**Screening crystals of space group P3m1 for a chosen value of maximum zone-centre phonon frequency without LO shift**

This entry records a search among 13 crystals of space group P3m1 for a maximum zone-centre phonon frequency without LO shift of 881 cm⁻¹, within 20 cm⁻¹. I run PET-OMAD-S+D3(BJ) in UPET for one candidate at a time.

I list the volume per atom of each candidate here, as known from earlier calculations.

| candidate | volume per atom (Å³) |
|---|---|
| ZnSiN2 | 10.3 |
| Zn2IN | 18.5 |
| Al2GaSb3 | 28.0 |
| Zn2PCl | 20.8 |
| Mg2ZnCdTe4 | 30.9 |
| Mg3Te2S | 28.3 |
| MgZn2SeS2 | 20.7 |
| Sc5In3N8 | 13.4 |
| Hf2Si3C5 | 12.2 |
| ScGaAs2 | 24.3 |
| Mo2SeS3 | 16.9 |
| Al4TeSe2S | 23.9 |
| MgZn5Te3Se3 | 25.0 |

In earlier results for crystals of space group P3m1, the volume per atom and the maximum zone-centre phonon frequency without LO shift mostly move in opposite directions, with a larger volume per atom usually meaning a lower maximum zone-centre phonon frequency without LO shift. This guides my choice.

The first run, on Zn2IN, gives 633 cm⁻¹.

The value falls short, so the next candidate is Hf2Si3C5, with the smaller volume per atom of 12.2 Å³. I get 894 cm⁻¹.

This crystal meets the target within the tolerance, and I stopped after two runs.